**A crystal with a target formation energy among crystals that contain lithium**

The target is a formation energy of −1.87 eV/atom, within 0.08 eV/atom, among 12 crystals that contain lithium. Each candidate's formation energy is calculated in turn with PBE in VASP. Previous calculations provide the mean nearest-neighbour distance for all candidates, as follows:

```
candidate       structure  mean nearest-neighbour distance (Å)
K2LiSb               Cmcm                               3.1458
LiInSe             P4/mmm                               2.6889
LiCl            rock salt                               2.5718
LiGaTeO              P3m1                               2.3781
Li2HfWS6               R3                               2.3805
Li12AgHg3           Pm-3m                               2.8104
Ca2LiGaO4          P4/mmm                               2.0679
Na4LiF5            I4/mmm                               2.2120
Li4TaNb3Ge4O20         Pm                               1.8134
LiBiSe3              R-3c                               2.5544
Li4IN                R-3m                               2.1694
NaLiCuW2O8             P1                               1.8988
```

Among crystals that contain lithium, a larger mean nearest-neighbour distance has mostly gone with a higher formation energy in earlier results. That guided the choice here.

The first candidate is Li4IN, with a formation energy of −0.67 eV/atom. That is too high, so the next candidate has a smaller mean nearest-neighbour distance: Li4TaNb3Ge4O20, at 1.8134 Å. It gives −2.28 eV/atom. The last two results give a linear estimate of about 1.9041 Å for the mean nearest-neighbour distance. Among the remaining candidates, NaLiCuW2O8 is nearest at 1.8988 Å. It gives −1.91 eV/atom. So this crystal is the one that was wanted, and no further candidates need to be checked.